Choosing the strain along [100] under uniaxial stress at which ZrHfSiGeO8 (I-4) attains a required band gap

For ZrHfSiGeO8 (I-4), which strain along [100] under uniaxial stress gives a band gap of 4.051 eV, within 0.008 eV? We answer this with calculations in VASP, using PBE. A run may be requested at 0, +0.75, +1.5 and +2.25 %, but not at any other setting.

At +2.25 %, the starting point, the result is 3.894 eV.
With the first run already at an end of the range and its value too low, there was just one direction left to go. Moving that way to +1.5 % gave 3.949 eV.
Drawing a straight line through the last two results, we expect the target at about +0.11 %. The nearest setting we can use is 0 %. It gives 4.051 eV.
The result falls within the tolerance, so no further runs are needed. In all, three runs were made.